Which strain along [001] under uniaxial stress brings the volume per atom of TiVFe2 (P4/mmm) to a set value

At which strain along [001] under uniaxial stress does TiVFe2 (P4/mmm) have a volume per atom of 12.458 Å³, within 0.007 Å³? To find out, we run MACE-MPA-0 calculations in MACE 0.3.16 at several settings. Calculations are available only at 0, +1.2, +2.4 and +3.6 %, so the answer has to be chosen from among these settings.

The search opens with a run at 0 %, which gives 12.357 Å³. As the value we have is too low, we use the fact that stretching a crystal usually gives it more volume to decide where to go next. This points to +1.2 %, for which the calculation gives 12.408 Å³. On a straight line through the last two points, the target lies at about +2.4 %. The closest setting we can use is +2.4 %, and there the result is 12.456 Å³. The result agrees with 12.458 Å³ to within the tolerance, and no further runs are needed.